## Protocol: setting the lattice parameter a of CaO (rock salt) through the share of Ca replaced by Zn

For CaO (rock salt), the share of Ca replaced by Zn is to be found at which the lattice parameter a comes to 4.390 Å ± 0.020 Å. Each setting is calculated with rigid-ion Morse in LAMMPS. Within this protocol, a run can be made at each of 0, 25, 50 and 75 %, and at no setting outside this list.

Run 1 is made at 25 %. It gives 4.680 Å.
This is too high. One run does not show which way to move, so a second run is made at 0 %. It gives 4.775 Å.
Since the step led away from the target, the direction is reversed and 50 % is tried. It yields 4.558 Å.
A linear estimate from the last two points puts the target near 89 %, so the run is made at 75 %, the closest setting available, and gives 4.395 Å.
This is within tolerance: 75 % gives 4.395 Å, close enough to 4.390 Å. That concludes the search after four runs.